Target: a transverse speed of sound of 2.722 km/s within 0.050 km/s, among 11 crystals that contain gallium. Each candidate is calculated in turn with PBEsol in the unnamed plane-wave code. Mean atomic mass, already known, for each candidate:

```
candidate    structure  mean atomic mass (u)
AlGa3InAs5         R3m                    73
KNaGa2Te4         I422                    89
GaIn2P3           P3m1                    65
AlGa4Co5        P4/mmm                    60
Ga3In2As2P3        R3m                    68
Ga3BAs3N            Cm                    57
ZnAlGaSiAs4        I-4                    61
Ga2GeO5           C2/c                    37
AlGaInSb3         P3m1                    96
YGaN2             R-3m                    47
LaAl2GaO6           R3                    36
```

The search is guided by earlier results for crystals that contain gallium: where the mean atomic mass is higher, the transverse speed of sound is mostly lower.

Starting with KNaGa2Te4: transverse speed of sound 1.598 km/s.

Since the result falls short, the next pick has a lower mean atomic mass: Ga3BAs3N at 57 u, yielding 2.887 km/s.

By a straight line through the last two results, the target lies near a mean atomic mass of 61 u. ZnAlGaSiAs4, at 61 u, comes nearest and gives 3.038 km/s.

The result for ZnAlGaSiAs4 runs against the rule of thumb, showing that more than mean atomic mass matters. The search continues. Since the last value exceeds the target, a candidate with a higher mean atomic mass is chosen. AlGa3InAs5 (73 u) gives 2.712 km/s.

Close enough to 2.722 km/s, so this is the crystal sought.